## Locating a target maximum zone-centre phonon frequency without LO shift among crystals of three elements

To find a crystal among 13 crystals of three elements whose maximum zone-centre phonon frequency without LO shift is 285.5 cm⁻¹, within 30.0 cm⁻¹, we run r2SCAN calculations in the unnamed plane-wave code for one candidate at a time.

For each candidate the volume per atom is already known from earlier calculations. These values are collected below.

```
candidate	volume per atom (Å³)
GaIn3Te4 (Cmmm)	29.15
CsNaTe (P4/nmm)	44.07
AlGa3Sb4 (P3m1)	28.99
MgCdSe2 (R3m)	27.54
In4SbAs3 (Amm2)	30.18
Hf2Nb2C3 (I4/mmm)	13.37
GaInSb2 (R3m)	32.03
AlAgS2 (I-42d)	21.23
ZnTe2O5 (Pbcn)	14.65
Al2GeC (P6_3/mmc)	13.11
LaAgO2 (P6_3/mmc)	19.44
TlAgTe (P-6m2)	30.98
B4PN3 (P-43m)	7.33
```

The choice is guided by a trend seen in earlier results for crystals of three elements: a larger volume per atom mostly comes with a lower maximum zone-centre phonon frequency without LO shift.

The first candidate is LaAgO2, and its maximum zone-centre phonon frequency without LO shift comes out as 621.6 cm⁻¹.

The result is too high. Following the rule of thumb, we pick In4SbAs3, which has a larger volume per atom of 30.18 Å³, and obtain 211.5 cm⁻¹.

From a linear estimate based on the last two candidates, a volume per atom of about 28.24 Å³ should meet the target. The nearest remaining crystal is MgCdSe2, with 27.54 Å³, and its result is 280.7 cm⁻¹.

The result agrees with 285.5 cm⁻¹ within the tolerance, so this is the crystal that was sought.